Target: a formation energy of -0.82 eV/atom, within 0.10 eV/atom. Candidates: 13 crystals of space group P4/mmm. Method: PBE in VASP, one candidate per run. Earlier calculations give the volume per atom of each candidate:

```
candidate   volume per atom (Å³)
Mn4Al3B2                    10.7
CrPbO2                      14.5
ZrPdSi2                     15.9
La2AlCoO6                   11.1
LaTiAl2O6                   10.3
MgCuBiBr                    24.8
SmYMn4Ge4                   17.1
AlCu2Mo                     13.4
Ba2ZnHgO4                   19.3
Zr4CoPt15                   16.2
Dy2Tl8Co                    25.7
SnSb                        29.7
Ba3Zr2SnO9                  15.0
```

The choice of the next candidate follows a trend from earlier results for crystals of space group P4/mmm: where the volume per atom is larger, the formation energy is mostly higher as well. For SmYMn4Ge4, the first candidate, the formation energy is -0.48 eV/atom. Since the value is above the target, the search moves to a smaller volume per atom. Ba3Zr2SnO9, at 15.0 Å³, yields -2.93 eV/atom. A straight line through the two latest results gives a volume per atom of about 16.8 Å³. Zr4CoPt15 comes nearest with 16.2 Å³, and its result is -0.82 eV/atom. This matches -0.82 eV/atom within the tolerance. The search ends here.